Among 9 crystals of two elements, we look for one whose basal-plane Drude plasma energy equals 5.25 eV within 0.10 eV. The unnamed code calculates the basal-plane Drude plasma energy at the PBEsol level for one candidate at a time.

Earlier calculations supply the Fermi velocity for every candidate. The table collects these values.

```
candidate  structure  mean Fermi velocity (×10⁵ m/s)
TaPd          P4/nmm                             4.5
TiN         P6_3/mmc                             4.8
AuPd            R-3m                             4.8
TiN        NiAs type                             4.1
TaRh          P4/nmm                             3.5
TaNi          P4/nmm                             4.3
Au2Pd         I4/mmm                             9.2
TaIr          P4/mmm                             6.5
Nb2Mo         I4/mmm                             5.6
```

Earlier results show a trend within crystals of two elements. A higher Fermi velocity mostly comes with a higher basal-plane Drude plasma energy, which points to the next candidate.

First, TaPd yields 5.39 eV.

To bring the value down, we pick a crystal with a lower Fermi velocity, TiN (NiAs type) at 4.1 ×10⁵ m/s. It gives 3.93 eV.

From the last two results, a linear estimate gives a Fermi velocity of about 4.5 ×10⁵ m/s. The closest candidate left is TaNi (4.3 ×10⁵ m/s), which gives 5.22 eV.

This crystal meets the target of 5.25 eV, so the search ends after three runs.